## Target volume per atom of ZnPt (P4/mmm): search over pressure

The volume per atom of ZnPt (P4/mmm) is to reach 13.83 Å³, within 0.02 Å³, by choice of the pressure. Runs use PBEsol in VASP 6.6.1. The available settings are limited to 0, 2.5, 5 and 7.5 GPa.

First run at 0 GPa: 13.99 Å³.

The value so far is too high. Since pressure lowers the volume per atom, the next run uses 2.5 GPa, which gives 13.82 Å³. This is within the tolerance. The search is complete after two runs.